**A target density among crystals that contain fluorine**

Which of 13 crystals that contain fluorine has a density of 5.4 g/cm³, within 0.4 g/cm³? The density is calculated with PBE in the unnamed plane-wave code, one candidate at a time.

The mean atomic mass of each candidate is known in advance, as the table shows:

\begin{tabular}{lr}
\hline
candidate & mean atomic mass (u) \\
\hline
Al3Si2F (I4/mmm) & 26 \\
NaF (Pmma) & 21 \\
Sn2F3 (R-3c) & 59 \\
CuF3 (ReO3 type) & 30 \\
Zr2F (P4\_2/nmc) & 67 \\
CaF2 (Pmc2\_1) & 26 \\
ZnBrF (P4/nmm) & 55 \\
PbF2 (anatase) & 82 \\
KF (Cm) & 29 \\
Hf5F (P6/mmm) & 152 \\
Pt2F (I4/mmm) & 136 \\
KF (P-1) & 29 \\
Ta3F2 (R-3c) & 116 \\
\hline
\end{tabular}

For crystals that contain fluorine, the mean atomic mass and the density tend to rise together. Earlier results show that a higher mean atomic mass mostly means a higher density. The search follows that hint. The first candidate is Ta3F2. Its density comes out at 12.6 g/cm³. This is above the target. A candidate with a lower mean atomic mass should help, and CuF3 has one, at 30 u. Its result is 3.7 g/cm³. A straight line through the last two results puts the target at a mean atomic mass of about 46 u. Of the candidates left, ZnBrF comes nearest, at 55 u. It gives 4.9 g/cm³. Drawing a straight line through the last two results suggests a mean atomic mass of about 65 u. Next is Zr2F, which comes nearest with 67 u. It returns 5.9 g/cm³. By a linear estimate, the target sits at a mean atomic mass of about 61 u. The best match left is Sn2F3, whose mean atomic mass is 59 u. The calculation gives 5.4 g/cm³. It lies within the tolerance, so this is the crystal that was sought. The search took five runs.